The aim was to find, among 12 crystals of space group R3 that contain oxygen, a crystal whose minimum direct gap equals 5.3 eV to within 0.2 eV. Each candidate was calculated in turn using PBEsol in SIESTA. Earlier calculations provide the volume per atom of each candidate. These are collected in the following table.

```
candidate,volume per atom (Å³)
Sc3GaO6,11.1
Cd2WGeO6,13.4
K2BiSbO6,16.5
YAl3O6,9.6
ScAlIn2O6,11.4
LiHf2BiO6,12.8
MgHf2ZnO6,11.4
LiSn2BiO6,12.9
ScAl3O6,9.3
Na2Ta2S3O3,16.1
Y3AlO6,12.5
InCuSi2O6,9.9
```

In previous work on crystals of space group R3 that contain oxygen, crystals with a larger volume per atom were found for the most part to have a smaller minimum direct gap. This observation informed the order in which candidates were examined. We began with Na2Ta2S3O3, for which the minimum direct gap was calculated to be 1.1 eV. Since the value was too low, InCuSi2O6 was calculated next, its volume per atom of 9.9 Å³ being smaller. The result was 0.5 eV. InCuSi2O6 did not follow the expected trend and moved the result away from the target. Since the volume per atom evidently does not account for everything, further candidates were calculated. To raise the value, a candidate with a smaller volume per atom was selected. ScAl3O6, with 9.3 Å³, gave 5.3 eV. This crystal thus satisfies the target of 5.3 eV and concludes the search.